The task is to find, among 9 crystals of space group P6_3/mmc, one with a maximum zone-centre phonon frequency without LO shift of 359.74 cm⁻¹ within 20.00 cm⁻¹. Candidates are calculated one after another using PBE+D3(BJ) in CP2K 2026.2.

Earlier calculations give the mean nearest-neighbour distance of each candidate, as listed in the table below.

| candidate | mean nearest-neighbour distance (Å) |
|---|---|
| InTe | 2.828 |
| GaInO3 | 2.013 |
| AlInS3 | 2.417 |
| InSe | 2.670 |
| SrSnSe3 | 2.892 |
| InS | 2.541 |
| SrSnTe3 | 3.174 |
| GaSe | 2.465 |
| InCuO2 | 1.940 |

To guide the choice, we rely on earlier results for crystals of space group P6_3/mmc: where the mean nearest-neighbour distance is larger, the maximum zone-centre phonon frequency without LO shift is mostly lower. First, AlInS3 is calculated, giving a maximum zone-centre phonon frequency without LO shift of 446.63 cm⁻¹. The result is above the target, so we move to a crystal with a larger mean nearest-neighbour distance. We choose InS (2.541 Å), which gives 290.59 cm⁻¹. From a straight line through the two most recent results, we need a mean nearest-neighbour distance of about 2.486 Å. GaSe, with 2.465 Å, is the closest of the remaining candidates and gives 331.43 cm⁻¹. After three runs, the search stops without a match. Judging by the results so far and the rule that guided the search, the crystal we want should have a mean nearest-neighbour distance between 2.417 Å and 2.465 Å, but none of the untried candidates falls in that range. The closest result was that of GaSe, at 331.43 cm⁻¹.